How the uniaxial stress of Fe2Co3Pt3 (P4mm) depends on strain along [100] under uniaxial stress: status of the search

This part concerns Fe2Co3Pt3 (P4mm). Using PBEsol calculations in VASP, I search for the strain along [100] under uniaxial stress at which its uniaxial stress is 1.9 GPa, give or take 0.2 GPa. Runs are possible only at -1, -0.5, +0.5 and +1 %, so the answer has to come from these settings.

My first calculation was at −0.5 %. The result is −0.9 GPa. The value so far was too low. Since more stretching needs more tensile stress, I moved to +0.5 %, on the side this points to, and obtained 0.9 GPa. A straight line through the last two runs reaches the target at about +1.06 %. The nearest available setting is +1 %, which gives 1.9 GPa. This is within the tolerance, so I stopped the search after three runs.